## Search over the share of Ta replaced by V for a specified formation energy in Ta2O5 (C2/c)

At what share of Ta replaced by V does the formation energy of Ta2O5 (C2/c) reach -2.9451 eV/atom, to within 0.0300 eV/atom? This is answered with a series of r2SCAN calculations in VASP 6.6.1. Only the settings 0, 25, 50, 75 and 100 % are available for runs in this workflow.

The search begins with a run at 75 %. The result is -2.6171 eV/atom.

Since the value is too high and one run gives no sense of direction, 50 % is tried next. The result is -2.7668 eV/atom.

A linear estimate from the last two results puts the target at roughly 20 %, so the next run is at 25 %. It gives -2.9334 eV/atom.

This meets the target of -2.9451 eV/atom within the tolerance, which concludes the search.